This search seeks the biaxial strain in the (001) plane for which the volume per atom of MgV2O4 (I4_1/amd) equals 10.30 Å³ within 0.01 Å³. All runs are PBEsol calculations in the unnamed plane-wave code. Only the settings -0.5, 0, +0.5 and +1 % are available for calculation.

At -0.5 %, the first run yields 10.26 Å³. The last result was too low. The relevant physical fact is that stretching a crystal usually gives it more volume. Accordingly, +0.5 % was chosen next. This run gave 10.34 Å³. A straight line through the last two runs reaches the target at about 0.00 %. The nearest available setting is 0 %, which gives 10.30 Å³. This result matches the target of 10.30 Å³ within the tolerance. The search ends here, after three runs.

The table below summarizes the runs described above in their original sequence.

| strain (%) | volume per atom (Å³) |
|---|---|
| -0.5 | 10.26 |
| 0.5 | 10.34 |
| 0 | 10.30 |